## Finding the biaxial strain in the (001) plane that gives Ta2SbAsO8 (P1) a target density

This section finds the biaxial strain in the (001) plane that gives Ta2SbAsO8 (P1) a density of 7.49 g/cm³. The tolerance is 0.01 g/cm³. PBEsol calculations in SIESTA are used. Runs are possible only at -1.5, -0.75, 0, +0.75 and +1.5 %.

First run: +0.75 %, giving 7.34 g/cm³. The current result is too low. It is known that stretching a crystal usually lowers its density. This points to -0.75 %, which gives 7.49 g/cm³. This value is within the tolerance of the target. The search took two runs in total.